# Crystals that contain lead with a specified minimum direct gap

The task is to find, among 11 crystals that contain lead, one with a minimum direct gap within 0.10 eV of 4.27 eV. Each candidate requires a separate HSE06@PBE calculation in GPAW. Structures: relaxed with r2SCAN prior to these calculations. The mean atomic mass of each candidate, known beforehand, is given in the table.

```
candidate                  mean atomic mass (u)
PbSe2O5 (P2_1/c)                          55.64
ZrAl2PbO6 (R32)                           44.84
CsPbHCO3 (P-6m2)                          57.30
HfPbO3 (cubic perovskite)                 86.74
BePb2SeS2 (P3m1)                          94.42
Ba3Ta2PbO9 (P6_3/mmc)                     75.01
La2HfPbO6 (R-3)                           75.95
Cd2Pb6Se5S3 (Pm)                         122.44
HfSi2PbO8 (Imm2)                          47.49
HgPbS2 (R3m)                             117.98
Pb2TeSe (C2/m)                           155.24
```

The choice is guided by earlier results for crystals that contain lead, in which a higher mean atomic mass was mostly accompanied by a smaller minimum direct gap.

1. Calculation begins with CsPbHCO3, which gives 1.85 eV.
2. Too low. Next: ZrAl2PbO6, with a lower mean atomic mass (44.84 u). Result: 4.28 eV.

This is the crystal sought. The search is complete after two runs.